The question is at which biaxial strain in the (0001) plane the band gap of YSc2InO6 (R3) reaches 3.593 eV, within 0.010 eV. Calculations with LDA in Quantum ESPRESSO 7.5 answer it. No runs can be made at settings other than 0, +0.5, +1 and +1.5 %.

The search starts at 0 %. The result is 3.763 eV. The first run used a setting at one end of the range. Its result was too high. Only settings on one side now remain. The next run uses +1 %. It gives 3.599 eV. The tolerance is met. The search concludes with two runs in total.